This search examines 13 crystals that contain zinc for a Young's modulus of 59 GPa, with a tolerance of 1 GPa. Each candidate is calculated individually with PET-MAD-S 1.6, using UPET.

Values of the mean nearest-neighbour distance from earlier calculations are listed below for all candidates.

```
candidate	mean nearest-neighbour distance (Å)
ZnHg3TeSe2S (Pm)	2.5659
Zn4HgS5 (R3m)	2.3493
Zn2Hg4Te3S3 (P3m1)	2.5835
Zn3CdSeS3 (Amm2)	2.3896
MgZnSe2 (P6_3mc)	2.4878
Zn6Be4Te6SeS3 (Pm)	2.3582
ZnTlGe (P6_3mc)	2.5854
MgZn2Hg3S6 (P3m1)	2.4296
LaZn (CsCl type)	3.2418
Sr2ZnH6 (I4/mmm)	2.0649
Zn3CdSeS3 (Pm)	2.3718
Zn8Cd2TeSeS8 (Pm)	2.3715
ZnSnN2 (R3m)	2.0387
```

In earlier results for crystals that contain zinc, the crystals with a larger mean nearest-neighbour distance mostly have a lower Young's modulus. The search makes use of this.

The first calculation, for Zn6Be4Te6SeS3, gives 77 GPa. This is too high, so a crystal with a larger mean nearest-neighbour distance is taken next. The choice is MgZnSe2, with a mean nearest-neighbour distance of 2.4878 Å, and it gives 59 GPa. It is thus the crystal that was sought, and the search ends here.